Finding the biaxial strain in the (100) plane that gives Sr2RuSnO6 (I4/m) a target strain normal to the plane

The aim of this search is to find the biaxial strain in the (100) plane at which the strain normal to the plane of Sr2RuSnO6 (I4/m) reaches -0.7 %, within 0.2 %. Each run is a PBEsol calculation in the unnamed plane-wave code. No run can be made at settings other than -1.6, -0.8, +0.8 and +1.6 %.

The search starts at +1.6 %, where the result is -1.5 %.

So far the value is too low. It is known that a crystal that is stretched in a plane usually gets thinner across it, and this points to +0.8 % as the next setting. The run there returns -0.7 %.

This result is within the tolerance, so the search ends here.